Target: density of WMoN2 (P3m1) equal to 13.4 g/cm³, within 0.1 g/cm³. The biaxial strain in the (0001) plane needed is found from PET-OMat-S calculations in UPET. Calculations can be carried out at -4.5, -3, -1.5 and 0 % and at no other settings.

A first run at 0 % gives 12.5 g/cm³. Result so far: too low. It is known that stretching a crystal usually lowers its density. Accordingly, −1.5 % was run next and gave 12.8 g/cm³.

By a straight line through the two latest results, the target lies at about −4.5 %. The run at −4.5 %, nearest to it, gives 13.4 g/cm³. The value is within the tolerance, and the search was stopped here, after three runs.